Runs in SIESTA 5.4.2 with PBE are used to find the thickness of a film with (010) faces at which the density of states near the Fermi level of WMo (Cmmm) comes to 0.672 states/eV per atom, to within 0.010 states/eV per atom. The available settings are 4.5, 9, 13.5 and 18 Å, and no others.

A first run is made at 18 Å. It gives 0.653 states/eV per atom. The first run used the setting at one end of the range, and its value was too low. Only settings on one side remain, so 13.5 Å is next. It gives 0.679 states/eV per atom. This lies close enough to the target of 0.672 states/eV per atom, and the search stops after two runs.